# Which biaxial strain in the (111) plane gives C (diamond) the wanted strain normal to the plane

Non-SCC DFTB calculations in DFTB+ 25.1 are used to find the biaxial strain in the (111) plane that gives C (diamond) a strain normal to the plane of 0.205 %. A result within 0.020 % counts as a match. The choice of setting is limited to -1.5, -0.75, +0.75 and +1.5 %.

Starting at -0.75 % gives a value of 0.098 %. So far the result is too low. Since a crystal that is stretched in a plane usually gets thinner across it, the search moves to -1.5 %. The value there is 0.201 %. That is within the allowed distance from 0.205 %. The search is complete.